The aim is to find the uniaxial strain along z that brings the pressure of Cd (hcp) to 1.1 GPa, within 0.1 GPa. Each run is a PBE calculation in the unnamed plane-wave code. For reference, the available settings are -3, -2.5, -2, -1.5, -1, -0.5, +0.5, +1, +1.5, +2, +2.5 and +3 %, and no others.

We begin at -2.5 %, which gives 0.9 GPa.

The current value is too low. From physics, stretching a crystal lowers the pressure in it, so the search steps to -3 %. This gives 1.1 GPa. With 1.1 GPa at -3 %, the target is met.